For LiMg14SbO16 (P4/mmm), we look for the biaxial strain in the (110) plane at which the strain normal to the plane equals 0.35 % within a tolerance of 0.08 %. The answer is found by running PBEsol calculations in VASP at several settings. Calculations in this data set can be run only at -1.5, -0.75, +0.75 and +1.5 %, and no intermediate settings are available.

At +1.5 %, the starting point, the calculation yields −0.72 %. The result up to here was too low. Given that a crystal that is stretched in a plane usually gets thinner across it, the appropriate next setting was −0.75 %, and it gave 0.40 %. The result falls within the tolerance around the target 0.35 %, which ended the search after two runs. An interpolation between the runs places the setting for exactly 0.35 % at about −0.650 %.